## Searching crystals of four elements for a target formation energy

Using MACE with MACE-MPA-0, we go through 10 crystals of four elements, one at a time, to find a formation energy of −0.710 eV/atom within 0.090 eV/atom. From earlier calculations we already know the mean nearest-neighbour distance of each candidate:

```
candidate    structure  mean nearest-neighbour distance (Å)
Zn5BeTeS5         P3m1                                 2.32
Zr2InBiTe2       P-4m2                                 3.04
Ta2NiPtSi2      P2_1/m                                 2.43
Fe2Co2Ni3Pt       P4mm                                 2.52
LiNbNCl          P-6m2                                 2.31
Zr2TiGeO8         Cmm2                                 1.97
LaYAl2O6           R32                                 2.00
Mg2ZrHfO6       P4/mmm                                 2.17
La2AlBiO6          R-3                                 2.08
Na2CdSiO4       C222_1                                 1.89
```

Among crystals of four elements, a larger mean nearest-neighbour distance has mostly gone with a higher formation energy in earlier results, which helps us decide what to try.

First up is LiNbNCl. Its formation energy is −0.842 eV/atom. We need to go up, so we try a larger mean nearest-neighbour distance: Zn5BeTeS5 at 2.32 Å, which gives −0.746 eV/atom. The search stops at Zn5BeTeS5, which gives −0.746 eV/atom and so meets the target. It took two runs.